PET-MAD-S 1.6 calculations in UPET are used to find the strain along [001] under uniaxial stress at which AlCu (C2/m) has a mean nearest-neighbour distance of 2.439 Å, to within 0.001 Å. The available settings are -1.2, 0, +1.2 and +2.4 %, and no runs can be made at other values.

At +2.4 % the calculation gives 2.457 Å.

So far the result is too high. Because stretching a crystal usually moves its atoms apart, the search moves to +1.2 %. The result there is 2.451 Å.

The last two points put the target near -1.2 % on a straight line. Run at -1.2 %, the nearest available, gives 2.439 Å.

This meets the target within the tolerance, and no further runs are needed.